### Searching over the pressure for a chosen mean nearest-neighbour distance of Nb3CS2 (P-3m1)

The question is at which pressure the mean nearest-neighbour distance of Nb3CS2 (P-3m1) reaches 2.367 Å, within 0.001 Å. I answered it with calculations using PBEsol in VASP. Keep in mind that calculations could only be done for 0, 3, 6, 9 and 12 GPa.

First try: 0 GPa, which gives 2.376 Å. Given that pressure usually brings the atoms closer together and that the result is too high, 3 GPa is next. That run returned 2.369 Å. Right direction, not far enough. Going further to 6 GPa gives 2.362 Å. In the end no available setting works. The target, 2.367 Å, lies between the results of the neighbouring settings 3 GPa and 6 GPa, and both fall outside the tolerance. 3 GPa is closest, at 2.369 Å, and a straight-line estimate between the two puts the target near 3.9 GPa.